The aim is to find the pressure that gives GeSnS2 (P4mm) a volume per atom of 19.548 Å³, to within 0.200 Å³. Runs with rev-vdW-DF2 in VASP settle the question. Runs are available only at the following settings: 0, 2, 4 and 8 GPa.

The search starts at 0 GPa, which gives 23.259 Å³. So far the result is too high. It is known that pressure lowers the volume per atom, which points the search toward 2 GPa. That run gives 21.882 Å³. A linear estimate from the last two runs points to about 5.4 GPa. The run is made at 4 GPa, the nearest available setting, and yields 20.807 Å³. A linear estimate based on the last two runs suggests 6.3 GPa. Since 8 GPa is the nearest setting available, that is where the next run goes. It gives 19.448 Å³. This is close enough to 19.548 Å³, so no further runs are needed.